The question: at which pressure does the band gap of PbZrO3 (cubic perovskite) reach 2.38 eV, within 0.01 eV? Calculations with PBE in Quantum ESPRESSO 7.5 answer it. Only the settings 0, 2, 4, 6 and 8 GPa are open to us.

The starting point is 0 GPa. There the value is 2.34 eV. The search starts at the edge of the range of settings. That first value is already too low. So every remaining candidate lies on one side. Next comes 4 GPa. The result is 2.42 eV.

A straight line through the last two runs reaches the target at about 2.0 GPa. The nearest available setting is 2 GPa. It gives 2.38 eV. That result is close enough to the target of 2.38 eV. The search stops here.